Locating a crystal with a given Young's modulus among crystals of space group I-4m2

Here the search runs over 10 crystals of space group I-4m2, seeking a Young's modulus of 154 GPa within 10 GPa. We compute one candidate at a time, with PET-OMAD-S in UPET. The volume per atom of each candidate is known from earlier calculations and is listed below.

```json
[
  {"candidate": "Ga2InSb2As", "volume per atom (Å³)": 28.39},
  {"candidate": "TiTa2NbC4", "volume per atom (Å³)": 10.71},
  {"candidate": "Si5Ge3C2", "volume per atom (Å³)": 16.08},
  {"candidate": "TaSi2C3", "volume per atom (Å³)": 11.60},
  {"candidate": "Ge4SnC", "volume per atom (Å³)": 20.31},
  {"candidate": "BaMgGa3", "volume per atom (Å³)": 23.06},
  {"candidate": "ScAl2In2N5", "volume per atom (Å³)": 13.08},
  {"candidate": "B3AsN2", "volume per atom (Å³)": 8.10},
  {"candidate": "TiTaNb2C4", "volume per atom (Å³)": 10.73},
  {"candidate": "ZnBeTeSe", "volume per atom (Å³)": 22.22}
]
```

In earlier results for crystals of space group I-4m2, candidates with a larger volume per atom have mostly had a lower Young's modulus, which points the search in a useful direction.

We calculate B3AsN2 first and obtain 491 GPa. The value exceeds the target, so we turn to a crystal with a larger volume per atom. For ZnBeTeSe, at 22.22 Å³, the result is 83 GPa. A straight line through the last two results puts the target at a volume per atom of about 19.76 Å³. Of the candidates left, Ge4SnC comes nearest (20.31 Å³), and it gives 83 GPa. That is too low, so next we take a crystal with a smaller volume per atom: Si5Ge3C2, whose volume per atom is 16.08 Å³. It gives 159 GPa. Since the result lies within the tolerance, this is the crystal sought and no further candidates need checking.